The aim is to find the biaxial strain in the (0001) plane at which the maximum zone-centre phonon frequency without LO shift of SiGe (P3m1) reaches 394.70 cm⁻¹, within 0.50 cm⁻¹. Calculations with MACE-MPA-0 in MACE 0.3.16 are used to answer this. Runs can be carried out at 0, +1, +2 and +3 %, and at no other settings.

The first run, at 0 %, gives 405.30 cm⁻¹. Because the opening run at the extreme end of the range already produced a value above the target, the search could move in one direction only. At +1 % the result was 397.81 cm⁻¹. Further along in the same direction, at +2 %, the calculation gives 394.74 cm⁻¹, as the previous step was too short. This lies within the tolerance, and the search ends.